This section reports on a search for the share of Pb replaced by Sb at which MnCo2Pb (Heusler) attains a density of 9.76 g/cm³, with a tolerance of 0.10 g/cm³. All runs use r2SCAN in VASP 6.6.1. Only the settings 0, 25, 50, 75 and 100 % are open to calculation in the present work.

The initial run was made at 50 % and produced 10.28 g/cm³.
The value exceeds the target, but from one run it cannot be told which way to go. A second calculation at 75 % was carried out for this reason and yielded 9.74 g/cm³.
The result is within the tolerance, so no further runs are required.